**The pressure at which MgAl2SnO6 (R32) reaches the wanted lattice parameter a**

You wanted to know what pressure brings the lattice parameter a of MgAl2SnO6 (R32) to 5.0200 Å, give or take 0.0040 Å. I ran SCAN calculations in VASP to find out. The set-up only allows runs at 0, 4, 8 and 12 GPa, so I can't check any intermediate values.

I started at 0 GPa, which gave 5.0767 Å.

Because pressure usually shortens the lattice parameters, a value that is too high tells you which side of the range to search. I therefore went to 8 GPa and got 5.0277 Å.

The last step helped but fell short, so the next run went further, to 12 GPa. The result was 5.0060 Å.

None of the available settings gets within the tolerance. The target of 5.0200 Å sits between the results for 8 GPa and 12 GPa, adjacent settings, and the better of them is 8 GPa with 5.0277 Å. A linear interpolation suggests the target would be reached at about 9.4 GPa.